## Screening crystals of two elements by shear modulus

Which of 10 crystals of two elements has a shear modulus of 6.7 GPa, within 1.0 GPa? To answer this, we calculated the shear modulus of the candidates one at a time, with PBE+D3(BJ) in GPAW 26.7.0. Earlier calculations have already given the mean nearest-neighbour distance for every candidate, and these values are collected in the following table.

| candidate | mean nearest-neighbour distance (Å) |
|---|---|
| WO2 (rutile) | 1.97 |
| GaTe (P6_3/mmc) | 2.56 |
| KI (rock salt) | 3.50 |
| GaSe (P6_3mc) | 2.47 |
| NbS2 (CdI2 type) | 2.47 |
| GaTe (P6_3mc) | 2.56 |
| BiTe (P-3m1) | 3.10 |
| SnSe2 (CdI2 type) | 2.73 |
| HfS2 (Pa-3) | 2.55 |
| AsP (R3m) | 2.43 |

Among crystals of two elements, a larger mean nearest-neighbour distance has generally gone together with a lower shear modulus in earlier results, so the search was steered accordingly. We began with GaTe (P6_3/mmc) and obtained a shear modulus of 17.4 GPa. That was higher than wanted, so the search continued with SnSe2, which has a larger mean nearest-neighbour distance at 2.73 Å. Its result was 20.1 GPa. The calculation for SnSe2 did not follow the rule of thumb and led away from the target, so the mean nearest-neighbour distance cannot be the whole story. We pressed on with the remaining candidates. With the value above the target, we moved to BiTe, whose mean nearest-neighbour distance of 3.10 Å is larger, and found 24.8 GPa. The value for BiTe went the wrong way, contrary to the rule we had assumed, so other influences besides the mean nearest-neighbour distance must play a part. We kept searching. Since the value lay above the target, the next candidate was KI, which has a larger mean nearest-neighbour distance of 3.50 Å, and its calculation returned 6.5 GPa. With this result the sought crystal had been found, and no further candidates were examined.